Which of the crystals that contain sodium meets the band gap requirement

The task is to find which of 13 crystals that contain sodium has a band gap of 3.8 eV, within 0.1 eV. We calculate the band gap one candidate at a time with vdW-DF-C09 in SIESTA 5.4.2.

Each candidate's mean atomic mass is already known and appears below.

| candidate | structure | mean atomic mass (u) |
|---|---|---|
| NaN3 | C2/m | 16.3 |
| NaAgO2 | C2/m | 40.7 |
| NaLaTi2O6 | P4/mmm | 35.4 |
| NaN3 | R-3m | 16.3 |
| Na2NbSbO6 | R-3 | 35.7 |
| Na2Mg2SbP | P4mm | 41.2 |
| NaAg3I4 | P-43m | 106.8 |
| NaSr2SiI | P4mm | 70.6 |
| NaCNO | R3m | 16.3 |
| NaTi2BiO6 | P4/mmm | 42.4 |
| NaV2HO6 | R3 | 22.2 |
| NaBrF6 | R-3 | 27.1 |
| NaTaO3 | cubic perovskite | 50.4 |

Earlier results for crystals that contain sodium show that a higher mean atomic mass mostly goes with a smaller band gap. This guides the choice of the next candidate.

The first calculation, for NaLaTi2O6, returns a band gap of 2.0 eV. The result falls short of the target. We move to a lower mean atomic mass and take NaN3 (C2/m) (16.3 u), which yields 3.9 eV. This crystal fits the target of 3.8 eV, and the search stops here.